## Effect of pressure on the mean nearest-neighbour distance of Li2O (antifluorite)

The target is a mean nearest-neighbour distance of 1.960 Å for Li2O (antifluorite), within 0.003 Å. To find the pressure that gives it, runs with PET-MAD-S 1.6 in UPET were made. Calculations can only be run at 0, 3, 6 and 9 GPa.

Starting at 0 GPa, the calculation yields 1.980 Å. Because pressure usually brings the atoms closer together, a value that is too high calls for a move toward 6 GPa. The run there gives 1.939 Å. According to a straight line through the last two runs, about 2.9 GPa should meet the target. The run at 3 GPa, the closest setting, gives 1.959 Å. Since the result falls within the tolerance of the target, the search ends.

In the table that follows, each run is given in the order in which it was performed.

| pressure (GPa) | mean nearest-neighbour distance (Å) |
|---|---|
| 0 | 1.980 |
| 6 | 1.939 |
| 3 | 1.959 |